A search over thickness of a film with (001) faces for the wanted electron affinity of AlAs (Pa-3)

Here is the question. At which thickness of a film with (001) faces does the electron affinity of AlAs (Pa-3) reach 4.04 eV, within 0.02 eV? We answer it with PBEsol calculations in PySCF 2.15.1. The structures were relaxed beforehand. That was done with r2SCAN. The catch is that runs exist for 3.5, 7, 10.4 and 13.9 Å and for nothing in between.

The search begins at 3.5 Å, which gives 3.65 eV. At the extreme setting used first, the computed value is too low. The remaining settings lie on a single side, and 7 Å is taken next. It gives 3.80 eV. The value improved but has not reached the target. So we continue to 13.9 Å, which gives 4.10 eV. The target lies between the results at 7 Å and 13.9 Å. So we try 10.4 Å, which is in between. It gives 4.03 eV. That result falls inside the tolerance. The search ends here, with four runs in total.